Which of the crystals of space group I-42m meets a target maximum atomic spin moment

One at a time, 8 crystals of space group I-42m are calculated with PBE in Quantum ESPRESSO until one reaches a maximum atomic spin moment of 1.82 μB, within 0.09 μB. The table lists the volume per atom for each candidate, taken from earlier calculations.

```
candidate	volume per atom (Å³)
SrRu2PbO6	12.512
La4MnFeRu2Si4	21.070
MnCu2SnS4	20.716
GeNi2O4	13.162
GeFe2O4	13.338
Li4VMnCo2P4	13.974
NaLaRu2O6	11.946
BaRu2PbO6	12.971
```

Within crystals of space group I-42m, earlier results indicate that the maximum atomic spin moment is mostly larger where the volume per atom is larger. This guides which candidate comes next.

The first run, on La4MnFeRu2Si4, yields 2.29 μB. This is too high, so the next candidate has a smaller volume per atom: MnCu2SnS4, at 20.716 Å³. It gives 3.95 μB. The value of MnCu2SnS4 went the wrong way, so the volume per atom does not settle the result on its own. The search continues. Since the result lies above the target, Li4VMnCo2P4 comes next, with a smaller volume per atom of 13.974 Å³. Its value is 1.83 μB. This crystal is the one sought, and the search ends.